## Tuning the effective electron mass of Ba2HfTiO6 (Amm2) by biaxial strain in the (100) plane

The task in this entry is to find the biaxial strain in the (100) plane at which the effective electron mass of Ba2HfTiO6 (Amm2) comes to 1.933 mₑ, with a tolerance of 0.050 mₑ. I use PBE in Quantum ESPRESSO 7.5. The structures used here had been relaxed beforehand with PBEsol, not with the method of the calculations themselves. I can only run calculations at the following settings: -1.5, -1, -0.5 and 0 %.

I start at -1 % and obtain 2.291 mₑ. This lies too high, but from one point I cannot tell which way the setting should move. A second run at -0.5 % gives 2.639 mₑ. From the last two runs, a straight line points to about -1.51 %. At -1.5 %, the nearest available setting, the result is 1.965 mₑ. This is within the tolerance, so I stop here.